Given 16 crystals that contain gallium, we look for one whose band gap equals 1.890 eV within 0.100 eV, calculating candidates one by one with r2SCAN in VASP. Structural relaxation was carried out separately, with PBEsol, prior to these calculations. The mean atomic mass is already known for each candidate:

```
candidate           mean atomic mass (u)
Ga2PN (Cm)                          46.1
Al3Ga2BN6 (Cm)                      26.3
Al3GaSb3P (Cm)                      68.4
GaRh (P2_13)                        86.3
GaTlTe2 (R-3m)                     132.3
Sc2AlGa3N6 (P3m1)                   34.2
Sc2Al2GaN5 (R-3m)                   28.4
Al2Ga3Sb4As (Imm2)                  82.5
LaAlGa2O6 (R3)                      40.1
Al3GaSe6 (R3)                       62.4
AlGaSbAs (C2/m)                     73.3
LuAlGa2S6 (R3)                      53.4
Sc2Al2GaN5 (Imm2)                   28.4
GaInAs2 (P-4m2)                     83.6
Al2GaIn2As5 (R3m)                   72.8
ScGaNi2 (Heusler)                   58.0
```

Among crystals that contain gallium, a higher mean atomic mass mostly goes with a smaller band gap, according to earlier results. The search uses this rule. A first calculation, for GaInAs2, yields a band gap of 0.325 eV. This is too low, so a crystal with a lower mean atomic mass is tried next: Ga2PN, whose mean atomic mass is 46.1 u. It gives 0.241 eV. Ga2PN does not follow the expected trend, and its result lies further from the target. Factors other than the mean atomic mass play a part. We continue. Since the result is too low, Al3Ga2BN6 is chosen next for its lower mean atomic mass of 26.3 u, and it gives 3.575 eV. Drawing a straight line through the last two points gives a target mean atomic mass of about 36.3 u. The candidate closest to this is Sc2AlGa3N6, with 34.2 u. It yields 1.842 eV. The search therefore ends with this crystal.